### Adjusting pressure to reach a target Young's modulus for NaH (rock salt)

PBE calculations in Quantum ESPRESSO are used to find the pressure at which NaH (rock salt) has a Young's modulus of 58.5 GPa, to within 2.0 GPa. Calculations can be done at 0, 3, 6 and 12 GPa only.

Initial setting 12 GPa gives 86.0 GPa.

The first run used a setting at one end of the available range, and its value came out too high. Only settings on one side remain, so the next run uses 3 GPa. It gives 59.0 GPa.

This is within the tolerance, so the search ends.